Using PBE0@PBE in GPAW, I vary the strain along [0001] under uniaxial stress until the minimum direct gap of Al2In3BN6 (P31m) is 2.438 eV to within 0.008 eV. I used structures relaxed beforehand with PBE. My runs have to be done at one of -0.5, 0, +0.5 and +1 %.

Run 1 at 0 %: 2.484 eV. Above target. One run is not enough to choose a direction, so next is -0.5 %, giving 2.534 eV. The last two runs, joined by a straight line, point to about +0.46 %. The closest I can take is +0.5 %, which gives 2.433 eV. Close enough to 2.438 eV. Search done.